The effective hole mass of crystals of space group C2/c and the search for a target value

We searched 13 crystals of space group C2/c for one with an effective hole mass of 0.56 mₑ, within 0.10 mₑ. Each candidate was calculated in turn with PBEsol in Quantum ESPRESSO. Earlier calculations provide the band gap for all candidates. The table lists them.

```
candidate  band gap (eV)
ScInSi2O7            3.6
PdAs2                0.3
InCuW2O8             0.7
AlCuSi2O6            2.6
AlCuW2O8             0.9
NaCdBO3              2.0
Sc3GaN4              0.6
Li2CS3               1.4
GaCuW2O8             0.8
Ta2O5                3.1
NbAlO4               2.7
Sc3InN4              1.0
NaZnBO3              3.0
```

Among crystals of space group C2/c, a larger band gap mostly goes with a larger effective hole mass, according to earlier results. This trend guided the search.

The first candidate is NaZnBO3. Its effective hole mass is 1.38 mₑ. The result exceeds the target. AlCuSi2O6, with its smaller band gap of 2.6 eV, gives 4.40 mₑ. With AlCuSi2O6, the value moved away from the target. The band gap is therefore not all that matters, and we continued the search. To lower the result, we chose PdAs2, whose band gap is smaller (0.3 eV). This gives 0.19 mₑ. A linear estimate places the target near a band gap of 0.5 eV. The closest remaining candidate is Sc3GaN4, with 0.6 eV, which gives 0.49 mₑ. With 0.49 mₑ, Sc3GaN4 meets the target. This took four runs.